Among 11 films with (001) faces, which one has a surface energy of 3.1 J/m², to within 0.1 J/m²? Candidates are calculated one after the other with PET-OMat-S in UPET. For all candidates, the mean nearest-neighbour distance has already been calculated. The values are collected below.

| candidate | crystal structure | film | mean nearest-neighbour distance (Å) |
|---|---|---|---|
| Ca2Ag7(001) | Cmcm | 21.4 Å | 2.9080 |
| TaW2Si6(001) | Fmmm | 13.8 Å | 2.5952 |
| CdNiSb4(001) | P2_1/c | 13.3 Å | 2.6719 |
| CoPdAs(001) | Pnma | 10.4 Å | 2.3920 |
| MnB(001) | Pnma | 4.1 Å | 1.9012 |
| TiGe2O6(001) | C2/c | 5.2 Å | 1.7988 |
| CoNiB2(001) | P2_1/m | 5.3 Å | 1.8980 |
| Ru(001) | fcc | 3.8 Å | 2.4912 |
| LaTiGe2(001) | Cmcm | 4.1 Å | 2.7119 |
| FeGe(001) | P2_13 | 9.3 Å | 2.3847 |
| CaMgSi(001) | Pnma | 16.5 Å | 2.8121 |

Earlier results for films with (001) faces show that those with a larger mean nearest-neighbour distance mostly have a lower surface energy. This relation is used to guide the choice of candidates. For TaW2Si6(001), the first crystal considered, the calculation gives 2.0 J/m². This is too low, so a crystal with a smaller mean nearest-neighbour distance is chosen next: MnB(001), with a mean nearest-neighbour distance of 1.9012 Å. It gives 3.1 J/m². This crystal is therefore the one sought, and the search ends after two runs.